A series of MACE-MPA-0 calculations with MACE 0.3.16 was used to identify the share of Sn replaced by Ge at which the mean nearest-neighbour distance of HfSn3O8 (P2/m) comes to 1.930 Å, within 0.008 Å. Calculations are available only at the following settings: 0, 33.3, 66.7 and 100 %.

The first run, at 33.3 %, gives 2.014 Å. This lies above the target. A second run at 0 %, needed to determine the direction of change, yields 2.088 Å.

Drawing a straight line through the two most recent runs gives an estimate of about 71 %. The nearest setting available is 66.7 %, which yields 1.952 Å. The last step went in the right direction but not far enough, so the next run was made further on, at 100 %. It gives 1.933 Å. This agrees with the target of 1.930 Å within the tolerance, and the search ends after four runs.

For reference, all calculations are collected below in the sequence in which they were carried out.

```
share replaced (%)	mean nearest-neighbour distance (Å)
33.3	2.014
0	2.088
66.7	1.952
100	1.933
```